The biaxial strain in the (001) plane at which the minimum direct gap of Sr2HfTiO6 (Fm-3m) equals 2.471 eV within 0.009 eV is sought. Calculations are carried out with PBE in Quantum ESPRESSO. The available settings are limited to 0, +0.8, +1.6 and +2.4 %, and no runs are possible at other values.

A first calculation at 0 % yields 2.529 eV. Because the first run was placed at the end of the available range and its value was too high, the search is restricted to the settings on one side. The next run uses +1.6 %, and 2.409 eV is obtained. A linear estimate places the target at about +0.77 %. Since +0.8 % is the nearest setting available, the next run is made there, with a result of 2.467 eV. With this result inside the tolerance, the search is complete after three runs.